### Crystals of space group C2/m screened for a target formation energy

We search 9 crystals of space group C2/m for a formation energy of −0.581 eV/atom, within 0.090 eV/atom. Each candidate needs its own calculation. These use PBEsol in the unnamed code. The table below lists the candidates with their known mean atomic mass.

| candidate | mean atomic mass (u) |
|---|---|
| HfGeO4 | 53 |
| V3WO8 | 39 |
| LaNbO4 | 49 |
| MoP2 | 53 |
| TiNb2N3 | 46 |
| In2NiPd | 99 |
| SnPb3S4 | 109 |
| Ni7Pt | 76 |
| Sc6As2S | 50 |

Earlier data on crystals of space group C2/m help here. In these, the formation energy is mostly higher where the mean atomic mass is higher. This tells us which candidate to try. We start with V3WO8. The result is −2.344 eV/atom. Too low. We move to a higher mean atomic mass and choose Ni7Pt (76 u). The result is −0.023 eV/atom. The last result is too high. We therefore try MoP2, whose mean atomic mass of 53 u is lower. This gives −0.619 eV/atom. The result is close enough to the target. This crystal is the answer.